The question addressed here is which share of Zn replaced by Cd yields a band gap of 2.77 eV for ZnS (zinc blende), within 0.07 eV. It is answered by HISS calculations in the unnamed code. The structures used here were obtained from a previous relaxation with r2SCAN. Only the settings 0, 25, 50, 75 and 100 % could be sampled in the runs.

At 100 %, a value of 2.57 eV is obtained.

With the first run placed at the extreme setting and its value too low, all remaining candidates lay on one side. Of these, 75 % was calculated next and yielded 2.80 eV.

This is within the tolerance of the target, 2.77 eV, and the search was ended after two runs.

The setting that would give exactly 2.77 eV is estimated by interpolation to be about 78.3 %.